The question here is at which share of In replaced by Al the maximum zone-centre vibration frequency of Ga2In3P5 (I-4m2) reaches 407.97 cm⁻¹, within 3.00 cm⁻¹. We'll answer it with GFN1-xTB calculations in tblite 0.8.0. The runs are limited to 0, 33.3, 66.7 and 100 %, with nothing in between.

The first run, at 66.7 %, gives 402.71 cm⁻¹. The value is below the target, but one run doesn't tell us which way to move. At 0 % we get 370.98 cm⁻¹.

That moved us away from the target. Next is 100 %, on the other side, giving 415.79 cm⁻¹. No available setting hits the target. The results for 66.7 % and 100 %, which are next to each other, lie on either side of 407.97 cm⁻¹, but both fall outside the tolerance. The closest is 66.7 %, with 402.71 cm⁻¹. Linear interpolation between them gives about 80 %.